**Setting the biaxial strain in the (001) plane to hit a target mean nearest-neighbour distance for Ga2O3 (C2/m)**

To find the biaxial strain in the (001) plane that gives Ga2O3 (C2/m) a mean nearest-neighbour distance of 1.875 Å (within 0.001 Å), I ran Quantum ESPRESSO 7.5 with PBEsol at several settings. Keep in mind that the settings are limited to 0, +1.5, +3 and +4.5 %.

First I tried 0 %. The result was 1.868 Å. The value is too low. From physics, stretching a crystal usually moves its atoms apart. So the next run uses +1.5 %. The result is 1.875 Å. This lies within the tolerance of the target. The search took two runs.